# Target density among crystals that contain oxygen

Which of 10 crystals that contain oxygen has a density of 3.978 g/cm³, within 0.200 g/cm³? Density is calculated for one candidate at a time with SCAN in VASP.

The candidates and their known mean atomic mass:

| candidate | mean atomic mass (u) |
|---|---|
| SiGeO4 (Cmmm) | 27.45 |
| LaLuO3 (P3m1) | 72.38 |
| SrTaNO2 (P4mm) | 62.91 |
| Sr2SO5 (C2/m) | 35.91 |
| LuScAl2O6 (P2_1/c) | 36.99 |
| Cs2O (Pnma) | 93.94 |
| CaTiO3 (Amm2) | 27.19 |
| LuSc2AlO6 (P-6m2) | 38.79 |
| HfSnO4 (P-4m2) | 60.20 |
| Si3SnO8 (Immm) | 27.58 |

The choice of the next candidate follows a trend seen in earlier results for crystals that contain oxygen: a higher mean atomic mass mostly comes with a higher density.

First calculated: LuSc2AlO6, with a density of 5.396 g/cm³. Above target. A candidate with a lower mean atomic mass is taken: CaTiO3, mean atomic mass = 27.19 u, giving 3.919 g/cm³. This crystal fits the search, which ends after two runs.